The task is to find the pressure at which NaLaHf2O6 (P4/mmm) has a minimum direct gap of 3.797 eV, to within 0.005 eV. The calculations use PBE in VASP. The choice of settings is limited to 0, 3, 6 and 9 GPa.

A first run at 0 GPa returns 3.707 eV. The first result, taken at an end of the range, was too low. This leaves only one direction open. Running with 6 GPa gives 3.773 eV.

The last two runs define a line that meets the target near 8.2 GPa. Running at 9 GPa, the nearest setting, gives 3.799 eV. This meets the target of 3.797 eV within the tolerance, and the search stops.